Finding a crystal with a given change in volume per atom among point defects in crystals that contain arsenic

Which of 11 point defects in crystals that contain arsenic has a change in volume per atom of -1.0 %, within 0.1 %? To find out, we calculate the change in volume per atom with MACE-MPA-0+D3(BJ) in MACE 0.3.16 for one candidate after another. The table below lists the distance to the site's neighbours of each candidate, taken from earlier calculations.

| candidate | crystal structure | defect | mean distance to neighbours (Å) |
|---|---|---|---|
| Al2In2AsP3 | Pm | Se-doped, cell of 32 atoms | 2.6270 |
| Sb2AsS2 | C2/m | Si-doped, cell of 30 atoms | 2.5818 |
| Ga4SbAs3 | R3m | 25% Sn | 2.7980 |
| In2AsP | P3m1 | 5.56% Ge | 2.4567 |
| AlGa2As2P | Pm | Mg-doped, cell of 24 atoms | 2.5225 |
| Al7Sb3As4 | R3m | Ga-doped, cell of 42 atoms | 2.5037 |
| Al4AsP3 | Amm2 | Pb-doped, cell of 32 atoms | 2.6344 |
| AlGa3As3P | Cm | 16.7% Ge | 2.4575 |
| VAsO5 | Pmn2_1 | P-doped, cell of 28 atoms | 1.6887 |
| ScAsTeSe2 | R3m | P-doped, cell of 35 atoms | 2.4289 |
| Ga3SbAsP | Imm2 | Cd-doped, cell of 30 atoms | 2.6494 |

Earlier results for point defects in crystals that contain arsenic show that those with a larger distance to the site's neighbours mostly have a larger change in volume per atom. This guides the choice of the next candidate.

We start with Si-doped Sb2AsS2. Its change in volume per atom is -0.4 %. The value is too high, which points to a smaller distance to the site's neighbours. The next choice, Ga-doped Al7Sb3As4 at 2.5037 Å, yields 0.1 %. Contrary to the rule of thumb, Ga-doped Al7Sb3As4 takes us further from the target. The distance to the site's neighbours clearly does not decide everything, and we carry on. Since the result exceeds the target, the next choice is In2AsP with 5.56% Ge, whose distance to the site's neighbours of 2.4567 Å is smaller. It yields -1.0 %. This crystal meets the target of -1.0 %, and the search stops after three runs.